Calculations with LDA in Quantum ESPRESSO 7.5 were used to establish the pressure at which ZrTi2N3 (P-3m1) attained a lattice parameter c of 7.4245 Å, with a tolerance of 0.0030 Å. The grid of settings comprised 0, 2.5, 5 and 7.5 GPa only.

The first run, at 5 GPa, gave 7.4064 Å. The run so far had given a value that was too low. The next setting, 0 GPa, was taken on the side indicated because pressure usually shortens the lattice parameters. It yielded 7.4437 Å. A straight line through the last two runs reached the target at about 2.6 GPa. The nearest available setting was 2.5 GPa, which gave 7.4245 Å. The target was met at 2.5 GPa, where the calculation gave 7.4245 Å.